Which of 12 crystals that contain oxygen has an elastic constant C11 of 192.79 GPa, within 8.00 GPa? We calculate the elastic constant C11 with MACE-MPA-0 in MACE 0.3.16, one candidate at a time. The starting point is the formation energy of each candidate, which earlier calculations supply as follows.

| candidate | formation energy (eV/atom) |
|---|---|
| RbKSn2O3 (R-3m) | −1.5562 |
| MgAg2SiO4 (I-4) | −1.8844 |
| Ba2TiNbO6 (Fm-3m) | −3.0882 |
| Ba2TaAsO6 (P4/mmm) | −2.6153 |
| La2ScGaO6 (R-3) | −3.2504 |
| Mg2Zn2CdO5 (R3m) | −1.9332 |
| Sc3InO6 (R-3) | −3.1736 |
| Ba2TaAlO6 (Fm-3m) | −3.1353 |
| YAuTeO (P3m1) | −1.4032 |
| Li2NbCuO4 (P-6m2) | −1.7905 |
| CeAsO4 (I4_1/a) | −2.4258 |
| Mg4TiSiO8 (F-43m) | −2.9494 |

The choice of the next candidate follows a trend seen in earlier results for crystals that contain oxygen: a higher formation energy mostly comes with a lower elastic constant C11.

A first calculation, for RbKSn2O3, returns 66.51 GPa. Too low a value calls for a lower formation energy. With −2.6153 eV/atom, Ba2TaAsO6 fits, and its calculation yields 236.78 GPa. From a linear estimate through the last two points, the target requires a formation energy near −2.3417 eV/atom. The nearest remaining candidate is CeAsO4, at −2.4258 eV/atom, which gives 191.45 GPa. This is the crystal the search looks for, and the search ends after three runs.